Runs in LAMMPS 22 Jul 2025 with EAM are used to find the biaxial strain in the (001) plane at which the density of W3Mo4 (Fmmm) comes to 13.824 g/cm³, to within 0.030 g/cm³. No setting other than -1.6, -0.8, 0, +0.8 and +1.6 % can be run.

The search begins at −1.6 %, which gives 14.359 g/cm³. So far the result is too high. It is known that stretching a crystal usually lowers its density. The search therefore moves to 0 %, which gives 14.088 g/cm³. Drawing a straight line through the last two results puts the target near +1.56 %. At +1.6 %, the nearest available, the value is 13.831 g/cm³. This lies close enough to the target of 13.824 g/cm³, and the search stops after three runs.